Finding the biaxial strain in the (0001) plane that gives In2Se3 (R-3c) a desired density

Here the question is at which biaxial strain in the (0001) plane the density of In2Se3 (R-3c) comes to 6.085 g/cm³ (within 0.010 g/cm³). Calculations with r2SCAN in VASP provide the answer. Runs are available at -1.6, -0.8, 0, +0.8 and +1.6 % and at no other settings.

At 0 %, the starting point, the result is 5.987 g/cm³. The value so far is too low. Since stretching a crystal usually lowers its density, the next run moved to -0.8 %, which gave 6.039 g/cm³. A straight line through the last two runs reaches the target at about -1.51 %. The nearest available setting is -1.6 %, which gives 6.092 g/cm³. That result lies within the tolerance, and no further runs were needed. The search took three runs in total.